## Screening arsenic-doped crystals that contain phosphorus for a given change in volume per atom

Question: which of 12 arsenic-doped crystals that contain phosphorus reaches a change in volume per atom of 1.30 %, within 0.07 %? Candidates are taken one by one and calculated with PET-OMat-S in UPET. The distance to the site's neighbours of each candidate is known from earlier calculations:

| candidate | crystal structure | defect | mean distance to neighbours (Å) |
|---|---|---|---|
| TaPO5 | C2/c | As-doped, cell of 28 atoms | 1.71 |
| LiPF6 | R-3 | As-doped, +3% biaxial strain in the (0001) plane, cell of 32 atoms | 1.77 |
| CaFeP2O7 | P-1 | As-doped, cell of 44 atoms | 1.72 |
| AlGa3P4 | P-4m2 | As-doped, cell of 32 atoms | 2.45 |
| Zn2PBr | R3m | As-doped, +1% biaxial strain in the (0001) plane, cell of 28 atoms | 2.40 |
| CdGeP2 | I-42d | As-doped, cell of 32 atoms | 2.55 |
| NiSi3P4 | I-42m | As-doped, cell of 32 atoms | 2.41 |
| Na2ScPCO7 | P2_1/m | As-doped, cell of 48 atoms | 1.72 |
| LiPSe2 | Cc | As-doped, +2.4% biaxial strain in the (100) plane, cell of 32 atoms | 2.35 |
| CaP | P-62m | As-doped, cell of 72 atoms | 2.43 |
| NiWP | P-62m | As-doped, cell of 27 atoms | 2.29 |
| Zr2Ge2PCl | P4mm | As-doped, cell of 24 atoms | 2.77 |

In previous results for arsenic-doped crystals that contain phosphorus, the change in volume per atom is mostly smaller when the distance to the site's neighbours is larger. That trend guides which candidate to try.

Candidate 1 is As-doped Zr2Ge2PCl. The calculation gives 0.23 %.

Below the target. Next is As-doped NiWP, with a distance to the site's neighbours of 2.29 Å, which is smaller. The calculation gives 1.18 %.

That is below the target, so the next candidate has a smaller distance to the site's neighbours: As-doped LiPF6, at 1.77 Å. It gives 1.27 %.

This crystal is the one that was looked for, so the search stops here.